Calculations with VASP at the PBE level are used to find the biaxial strain in the (100) plane at which Fe7Co (P2/m) has a density of 8.22 g/cm³ ± 0.01 g/cm³. The permitted settings are -0.8, 0, +0.8 and +1.6 %. No other values can be requested.

The first run, at 0 %, gives 8.14 g/cm³. The current value is too low. Since stretching a crystal usually lowers its density, the next setting is −0.8 %, which gives 8.22 g/cm³. That lies within the tolerance, so no further runs are made.